### Finding a crystal of the right effective hole mass among crystals that contain thallium

The question is which of 14 crystals that contain thallium has an effective hole mass of 1.42 mₑ to within 0.05 mₑ. The effective hole mass is obtained candidate by candidate from PBEsol calculations in VASP.

We begin from the band gaps obtained in earlier calculations, shown for each candidate in the table that follows.

```json
[
  {"candidate": "LiInTl2Cl6", "structure": "P4/mmm", "band gap (eV)": 1.674},
  {"candidate": "Tl3SbO3", "structure": "R3m", "band gap (eV)": 1.149},
  {"candidate": "InTl2I3", "structure": "Cmmm", "band gap (eV)": 0.850},
  {"candidate": "VTl3Se4", "structure": "I-43m", "band gap (eV)": 1.508},
  {"candidate": "TaTl3O4", "structure": "I-43m", "band gap (eV)": 2.446},
  {"candidate": "Y2Tl2S3O", "structure": "Pm", "band gap (eV)": 1.244},
  {"candidate": "GaTlS2", "structure": "I4/mcm", "band gap (eV)": 0.494},
  {"candidate": "Tl3AsS3", "structure": "R3m", "band gap (eV)": 0.717},
  {"candidate": "Rb2LuTlCl6", "structure": "P4/mmm", "band gap (eV)": 0.330},
  {"candidate": "ScTlAg2S4", "structure": "I-4", "band gap (eV)": 0.823},
  {"candidate": "CsTiTlBr6", "structure": "P3m1", "band gap (eV)": 1.490},
  {"candidate": "ScTlSeS", "structure": "P2/m", "band gap (eV)": 0.310},
  {"candidate": "LaTlSe2", "structure": "R-3m", "band gap (eV)": 1.435},
  {"candidate": "Tl2TeO3", "structure": "C2/m", "band gap (eV)": 2.152}
]
```

For crystals that contain thallium, earlier results indicate that the band gap and the effective hole mass mostly rise together, with a larger band gap going with a larger effective hole mass. We let this guide the search.

We start with Rb2LuTlCl6 and obtain an effective hole mass of 0.22 mₑ.

Since the result is below the target, we turn to a crystal with a larger band gap, namely LiInTl2Cl6 (1.674 eV). It gives 1.06 mₑ.

Taking the last two results as points on a straight line places the target at a band gap near 2.250 eV. With 2.152 eV, Tl2TeO3 is the nearest remaining candidate. It gives 0.99 mₑ.

Contrary to the rule of thumb, Tl2TeO3 takes us further from the target. The band gap evidently does not decide everything, and we go on from here. Since the result is below the target, we turn to a crystal with a larger band gap, namely TaTl3O4 (2.446 eV). It gives 1.41 mₑ.

We have therefore found the crystal in question and can stop here.